To find the biaxial strain in the (0001) plane at which Al8AsP7 (R3m) has an in-plane stress of -2.95 GPa (within 0.30 GPa), I ran PBE calculations in VASP 6.6.1. We can run the calculations at -1.5, -0.75, +0.75 and +1.5 % and at no other setting.

The first run, at -0.75 %, gives -1.38 GPa. So far the value is too high. The next setting follows from the fact that more stretching needs more tensile stress, which points to -1.5 %. Its result is -2.82 GPa. The value is acceptably close to -2.95 GPa, so no further runs are needed.